Using PBEsol in VASP, candidates from 9 crystals that contain strontium are calculated in turn to find a bulk modulus of 39.0 GPa, within 5.0 GPa. Earlier calculations give the formation energy of every candidate:

| candidate | formation energy (eV/atom) |
|---|---|
| BaSrZrTiO6 (F-43m) | -3.31 |
| SrHf2CdO6 (Fm-3m) | -2.90 |
| SrO (NiAs type) | -2.75 |
| SrCaSn2O6 (Fm-3m) | -2.25 |
| SrCaW2O8 (I-4) | -2.70 |
| SrCaAsCl (Pmmm) | -1.62 |
| SrGa3Pt (I4mm) | -0.68 |
| SrMg2 (P6_3/mmc) | -0.11 |
| SrH2 (fluorite) | -0.55 |

For crystals that contain strontium, earlier calculations found a lower bulk modulus mostly where the formation energy is higher. The next candidate is picked on that basis.

1. SrCaW2O8 is calculated first and gives 76.0 GPa.
2. Since the value is too high, SrCaSn2O6 is tried next for its higher formation energy of -2.25 eV/atom. It gives 159.1 GPa.
3. The result for SrCaSn2O6 moved away from the target, against the rule of thumb, so the formation energy is not all that counts. The search goes on. Since the value is too high, SrMg2 is tried next for its higher formation energy of -0.11 eV/atom. It gives 27.2 GPa.
4. The last two results give a linear estimate of about -0.30 eV/atom for the formation energy. Among the remaining crystals SrH2 is closest, at -0.55 eV/atom. It gives 38.1 GPa.

The calculation for SrH2 gives 38.1 GPa, which meets the target. Total: four runs.